A worked example: the ionisation energy of GeO2 (P3_221) as a function of the thickness of a film with (0001) faces

Suppose we need the ionisation energy of GeO2 (P3_221) to be 8.694 eV, to within 0.007 eV. At which thickness of a film with (0001) faces does that happen? Calculations with r2SCAN in the unnamed code can tell us. Before you choose, check which settings are available. The calculations exist only for 7.6, 11.4, 15.2 and 19 Å.

To begin, a run at 15.2 Å yields 8.729 eV. This value is above the target, and one point alone does not show the direction to move. A second run at 19 Å gives 8.732 eV. That moved away from the target. We therefore switch to the other side and try 11.4 Å, which gives 8.698 eV. Here the result matches the target of 8.694 eV within the tolerance, and the search ends.

For reference, here are all the runs from this walkthrough, listed in the order they were carried out.

```
thickness (Å)  ionisation energy (eV)
15.2                            8.729
19                              8.732
11.4                            8.698
```